We want to know the pressure for which the density of AlInSbAs (R3m) comes to 4.788 g/cm³ within 0.009 g/cm³. Calculations with PBE, carried out in GPAW 26.7.0, will tell us. For this task, the runs have been set up at 0, 0.5, 1 and 2 GPa and at no other settings.

We begin with a run at 0 GPa, which gives 4.741 g/cm³.
Our current result is too low, and we know that pressure raises the density. This tells us which side of the range to search, and the next run, with 1 GPa, gives 4.835 g/cm³.
A straight line through the last two runs reaches the target at about 0.50 GPa. The nearest available setting is 0.5 GPa, and it gives 4.789 g/cm³.
The value 4.789 g/cm³ at 0.5 GPa meets the target, so we stop here, having made three runs.